**How to tune the mean nearest-neighbour distance of Bi2TeO6 (Cmce) through the pressure**

We look for the pressure at which Bi2TeO6 (Cmce) has a mean nearest-neighbour distance of 2.0779 Å. A result within 0.0009 Å of this counts as a match. All runs use PET-OMat-S in UPET 0.3.1. We cannot choose any setting we like here. The only ones we can run are 0, 3, 6 and 9 GPa.

As a starting point we choose 3 GPa, and the calculation gives 2.0845 Å. The value so far is too high. We know that pressure usually brings the atoms closer together, so the next setting should lie on the side this points to. We try 9 GPa, which gives 2.0724 Å. If we draw a straight line through the last two results, it meets the target at roughly 6.3 GPa. We take the closest available setting, 6 GPa, and get 2.0784 Å. Because this is within the tolerance, the search is finished after three runs.